Identifying one of the crystals that contain cadmium with a specified mean nearest-neighbour distance

The task is to find which of 11 crystals that contain cadmium has a mean nearest-neighbour distance of 2.698 Å, within 0.040 Å. The mean nearest-neighbour distance is calculated for one candidate at a time with SevenNet-0 in SevenNet 0.13.0. As a guide, the mean atomic mass of each candidate is tabulated below.

| candidate | mean atomic mass (u) |
|---|---|
| Mg2ZnCdSe4 (P4/mmm) | 68 |
| CdNiAg3Se4 (P-43m) | 90 |
| ZnGa4CdO8 (C2/m) | 42 |
| Zn3Cd6HgTe8Se2 (C2) | 112 |
| Ti2MnCdO6 (R3) | 36 |
| CdTe (NiAs type) | 120 |
| Mg4CdS5 (I-4m2) | 37 |
| Cd3Hg2Te4Se (I-4m2) | 133 |
| CdSe (wurtzite) | 96 |
| In2Cd3Ag3 (Fmmm) | 111 |
| ZnCd2Te3 (P-3m1) | 112 |

Previous results for crystals that contain cadmium point to a common tendency, namely that a higher mean atomic mass mostly accompanies a larger mean nearest-neighbour distance. This informs the choice.

The first calculation, for ZnCd2Te3, yielded 2.986 Å. As the value is too high, the search moved to a lower mean atomic mass, choosing CdNiAg3Se4 (90 u). The calculation gave 2.597 Å. The straight line through the two latest results met the target at a mean atomic mass of about 96 u, and CdSe, at 96 u, was the nearest candidate left. It gave 2.689 Å. This identifies the crystal in question, and no further candidates were examined.